**Finding the strain along [0001] under uniaxial stress at which CoNiSi4 (R-3m) reaches a target mean nearest-neighbour distance**

Sought: the strain along [0001] under uniaxial stress that brings the mean nearest-neighbour distance of CoNiSi4 (R-3m) to 2.295 Å, within 0.001 Å. Each run uses rev-vdW-DF2 in VASP. The available settings are -1.5, 0, +1.5 and +3 %. No other setting can be run.

At +1.5 %, the first calculation gives 2.315 Å.

It is known that stretching a crystal usually moves its atoms apart. Because the current value is too high, the next run used −1.5 % and obtained 2.295 Å.

This is within the tolerance. The search is complete after two runs.